**Finding the pressure at which Mn3GeN (Pm-3m) reaches a given shortest interatomic distance**

The question is at which pressure the shortest interatomic distance of Mn3GeN (Pm-3m) reaches 1.874 Å, within 0.001 Å. I answered it with PBE calculations in the unnamed code. The setup allows runs at -2, 0, 0.3, 0.7, 1.5, 3, 5, 7.5 and 10 GPa and at no other settings.

Starting at 0 GPa gives 1.882 Å. The value so far is too high. Since pressure usually brings the atoms closer together, the next run was 0.7 GPa, which gave 1.880 Å. The linear estimate from the last two runs is about 2.80 GPa. The closest setting available is 3 GPa, giving 1.874 Å. This lies within the tolerance of the target, which ends the search.